The task is to find, among 11 zinc vacancies, one with a defect formation energy of 5.121 eV, within 0.200 eV. Candidates are calculated one by one with PBEsol in VASP 6.6.1.

Each candidate has a known outward shift of the neighbours from earlier work. The values are these:

```
candidate   crystal structure                                      defect  mean outward shift of neighbours (Å)
TiZn3              Cu3Au type                Zn vacancy, cell of 31 atoms                                -0.007
ZnCdTeSe                 P3m1                Zn vacancy, cell of 35 atoms                                -0.180
Zn5Te3Se2                 R3m  Zn vacancy (site 1 of 5), cell of 29 atoms                                -0.081
LiNbZnO4               P4_122                Zn vacancy, cell of 27 atoms                                 0.098
Zn3AlInO6                 R3m  Zn vacancy (site 2 of 3), cell of 32 atoms                                 0.255
Mg3ZnSe4                 R-3m                Zn vacancy, cell of 31 atoms                                 0.048
Mn2ZnTe3                P-3m1                Zn vacancy, cell of 23 atoms                                 0.038
MgZnCd2O4                P3m1                Zn vacancy, cell of 31 atoms                                 0.205
Mg3ZnO4                  C2/m                Zn vacancy, cell of 31 atoms                                 0.120
Zn3BeS4                   R3m  Zn vacancy (site 2 of 3), cell of 31 atoms                                -0.108
Mg2Zn2CdO5                R3m  Zn vacancy (site 1 of 2), cell of 29 atoms                                 0.272
```

In zinc vacancies, the defect formation energy is mostly higher where the outward shift of the neighbours is larger. Earlier results show this, and we use it to choose.

For the Zn vacancy in Mn2ZnTe3, the first candidate, the calculation gives -0.283 eV. Since the result is too low, the next candidate has a larger outward shift of the neighbours. This is the Zn vacancy in Mg2Zn2CdO5, with 0.272 Å. Its result: 5.828 eV. Draw a straight line through the last two results. The target falls at an outward shift of the neighbours of roughly 0.245 Å. Next: the Zn vacancy in Zn3AlInO6, with 0.255 Å. It gives 5.779 eV. The last result is too high. So a crystal with a smaller outward shift of the neighbours is next: the Zn vacancy in MgZnCd2O4, with 0.205 Å. It gives 5.710 eV. Too high. Next comes a crystal with a smaller outward shift of the neighbours, the Zn vacancy in Mg3ZnO4 (0.120 Å). Result: 5.187 eV. The tolerance is met, so this is the crystal we wanted.